For Tl3AsS3 (R3m), the biaxial strain in the (0001) plane is varied until the density comes to 7.30 g/cm³ within 0.01 g/cm³. Method: PBEsol, program: VASP 6.6.1. Runs are possible only at the following settings: -1.6, -0.8, 0, +0.8 and +1.6 %.

The search begins at 0 %, which gives 7.25 g/cm³. Result so far: too low. It is known that stretching a crystal usually lowers its density. Accordingly, -1.6 % was run next and gave 7.35 g/cm³. A straight line through the last two runs reaches the target at about -0.80 %. The nearest available setting, -0.8 %, gives 7.30 g/cm³. This meets the target of 7.30 g/cm³ within the tolerance. No further runs were made.